## Finding the biaxial strain in the (0001) plane that gives Sb (R-3m) a chosen volume per atom

At what biaxial strain in the (0001) plane does the volume per atom of Sb (R-3m) reach 29.8 Å³, to within 0.1 Å³? We answer this with calculations using LDA in Quantum ESPRESSO. We can carry out runs at -2.4, -1.2, 0, +1.2 and +2.4 % and at no other settings.

The first run, at 0 %, gives 29.2 Å³. So far the value is too low. Physics gives a clear hint here: stretching a crystal usually gives it more volume. Following that hint, we move to +2.4 % and obtain 29.8 Å³. This result lies within the tolerance, which completes the search.